This part of the data set records a search for the biaxial strain in the (111) plane that brings the density of LaAlO3 (cubic perovskite) to 6.55 g/cm³, to within 0.02 g/cm³, using calculations with PET-OMAD-S in UPET. Calculations in this data set can be run only at -2, -1, 0, +1 and +2 %, and no intermediate settings are available.

The initial run is made at +2 % and gives 6.29 g/cm³. The value so far was too low, and since stretching a crystal usually lowers its density, the search moved to +1 %, which gave 6.39 g/cm³. A straight line through the last two runs reaches the target at about -0.6 %. The nearest available setting is -1 %, and the run there gives 6.61 g/cm³. From a straight line through the previous two points, the target should lie at about -0.5 %. The run at 0 %, the closest setting available, returns 6.50 g/cm³. Between the neighbouring settings -1 % and 0 % the result passes the target of 6.55 g/cm³, but neither of them lands within the tolerance, and no setting satisfies the search. The nearest result belongs to 0 %, with 6.50 g/cm³. Interpolating linearly between the two gives an estimate of about -0.5 %.